The task is to find the share of Al replaced by In at which AlN (zinc blende) has a longitudinal speed of sound of 8.589 km/s, allowing a deviation of 0.300 km/s. To do so, we perform calculations with r2SCAN in VASP 6.6.1. It should be kept in mind that runs are possible at 0, 25, 50, 75 and 100 % and at no other settings.

We begin at 75 % and obtain 6.283 km/s.

We are below the target, and from one result we cannot yet tell the direction. We therefore calculate at 25 % as well, with the result 8.569 km/s. This lies within the tolerance, and we stop the search at this point.